### Finding a prescribed longitudinal speed of sound within crystals that contain beryllium

Using PBEsol in the unnamed plane-wave code, we calculate the longitudinal speed of sound of one candidate after another from 11 crystals that contain beryllium until one comes within 0.1 km/s of 5.9 km/s.

Each candidate's mean nearest-neighbour distance, known from earlier work of this kind, is given in the table that follows.

| candidate | mean nearest-neighbour distance (Å) |
|---|---|
| Be4CdSe4S (Imm2) | 2.236 |
| BeHg2S3 (Imm2) | 2.246 |
| Mg3Be2CdTe6 (Cm) | 2.579 |
| BeCdHgSe3 (P3m1) | 2.425 |
| CaBeO4 (P2_1/c) | 1.663 |
| BeCd4Se5 (I-4) | 2.431 |
| Be4CdSe2S3 (R3m) | 2.152 |
| MgBeGe2As4 (I-4) | 2.355 |
| Be2GeSnAs4 (I-4) | 2.314 |
| Be2PtRu (P4/mmm) | 2.398 |
| ZnBeTe2 (Pmc2_1) | 2.478 |

For crystals that contain beryllium, previous results indicate that the longitudinal speed of sound is mostly lower where the mean nearest-neighbour distance is larger. The search makes use of this when choosing the next crystal. For the first candidate, BeCd4Se5, the longitudinal speed of sound comes out at 3.9 km/s. The result is below the target. We therefore move to a smaller mean nearest-neighbour distance and take Be4CdSe2S3 (2.152 Å), which gives 5.9 km/s. This crystal meets the requirement, and the search is complete.